**Finding a crystal with a set transverse speed of sound among crystals that contain sulfur**

The goal is a transverse speed of sound of 1.825 km/s, to within 0.040 km/s, among 14 crystals that contain sulfur. Candidates are calculated one after another with Stillinger-Weber in LAMMPS 22 Jul 2025. Previous calculations provide the volume per atom for each candidate, shown in the table.

```
candidate,structure,volume per atom (Å³)
Zn2Hg3Se2S3,Cm,24.0
Cd12TeSeS10,P1,25.8
Zn4TeS3,P3m1,22.2
Zn3Se2S,I-4m2,21.9
Zn5CdTeSe3S2,Cm,23.6
ZnCd2S3,Imm2,23.0
Cd2TeS,R3m,29.1
Cd3HgTe3S,Cm,31.5
CdHg4S5,P3m1,25.1
ZnCd2HgSe2S2,Aem2,25.0
CdHg2SeS2,Cmc2_1,26.0
Zn2Cd2TeSe2S,Pmm2,25.8
Zn8Te4SeS3,I-4m2,24.6
ZnCd3Te3S,Amm2,29.9
```

In earlier results for crystals that contain sulfur, volumes per atom and transverse speeds of sound mostly move in opposite directions: a larger volume per atom, a lower transverse speed of sound. The selection follows this trend.

1. Starting with Zn3Se2S, the transverse speed of sound comes out at 2.572 km/s.
2. The value exceeds the target, so the next candidate has a larger volume per atom. Cd2TeS, at 29.1 Å³, gives 2.186 km/s.
3. The result is above the target. We move to a larger volume per atom and take Cd3HgTe3S (31.5 Å³), which gives 1.829 km/s.

This is the crystal that was looked for. Total: three runs.